This page records a search for the biaxial strain in the (0001) plane that brings the volume per atom of W3MoTe2Se6 (P3m1) to 20.29 Å³ (tolerance 0.05 Å³), using PBE+D3(BJ) as implemented in GPAW 26.7.0. Calculations are available only at -1.5, -0.75, 0, +0.75 and +1.5 %.

At 0 %, the initial calculation yields 20.79 Å³. The result up to this point is too high. Given that stretching a crystal usually gives it more volume, the setting -1.5 % is taken next, and it gives 20.30 Å³. This result is close enough to the target, within the stated tolerance, and the search ends at this point.